We look for a crystal among 11 crystals of space group R-3m that contain sulfur whose density is 4.899 g/cm³, to within 0.200 g/cm³. Candidates are calculated one by one with PBE in the unnamed code.

The following table lists the known mean atomic mass of each candidate.

```
candidate	mean atomic mass (u)
Li3SiS2	18.84
Pb3S2	137.14
Se3S2	60.21
Be4S	13.62
TlBiS2	119.37
Cd2Se3S	82.30
Sb2S5	57.69
Be2S5	25.47
Ti3S2	41.54
Si2S3	30.47
Au2S3	98.02
```

We rely on a trend seen in earlier results for crystals of space group R-3m that contain sulfur. Those with a higher mean atomic mass mostly have a higher density.

We start with Sb2S5. Its density is 3.415 g/cm³. Since the value falls short of the target, Cd2Se3S was taken next because of its higher mean atomic mass of 82.30 u. The result is 5.124 g/cm³. The value is too high, which points to a lower mean atomic mass. The next choice, Se3S2 at 60.21 u, yields 4.878 g/cm³. That matches the target of 4.899 g/cm³, so this crystal is the one sought.